### Which pressure gives Al3NiW (I4mm) the wanted density

The density of Al3NiW (I4mm) should come to 7.672 g/cm³, within 0.020 g/cm³. The question is which pressure achieves this, and PBE calculations in Quantum ESPRESSO settle it. Runs were possible at a fixed set of values, namely 0, 2.5, 5, 7.5 and 10 GPa.

The search begins at 7.5 GPa, which gives 7.915 g/cm³. The value stands too high at this point. Because pressure raises the density, the right move is clear. The search goes to 5 GPa. There it finds 7.802 g/cm³. Drawing a straight line through the last two results points to about 2.1 GPa. The closest setting we can use is 2.5 GPa. It gives 7.682 g/cm³. This result is close enough to the target of 7.672 g/cm³. The search is over after three runs.